Among 13 crystals of space group R3m, one with a volume per atom of 15.2 Å³, within 0.7 Å³, is to be found. Candidates are calculated one by one with optB88-vdW in SIESTA.

To guide the search, we use the mean atomic mass of each candidate, which is already available:

```
candidate	mean atomic mass (u)
GaAuTeSe	118.32
Ge2Bi4Te5Se3	132.58
AlIn4P5	64.11
Al2SeS	41.25
AlIn4N5	55.63
Si4Ge2SnC3	41.23
AlIn4As5	86.09
GaInS2	62.17
NaPO3	20.39
Cr3Fe2O8	30.44
TaMoS4	67.52
BaTiO3	46.64
AlIn4Sb5	109.51
```

Among crystals of space group R3m, a higher mean atomic mass mostly goes with a larger volume per atom, according to earlier results. This helps us choose the next candidate.

We start with AlIn4As5. The calculation gives 28.6 Å³.

Too high. We therefore choose Cr3Fe2O8, whose mean atomic mass is lower (30.44 u), and find 10.7 Å³.

A straight line through the last two results puts the target at a mean atomic mass of about 44.43 u. Of the remaining crystals, BaTiO3 comes nearest (46.64 u), and it gives 13.3 Å³.

From a straight line through the last two results we estimate a mean atomic mass of 58.48 u. The nearest candidate left is AlIn4N5, with 55.63 u, giving 15.2 Å³.

We have found the crystal we were looking for, which ends the search.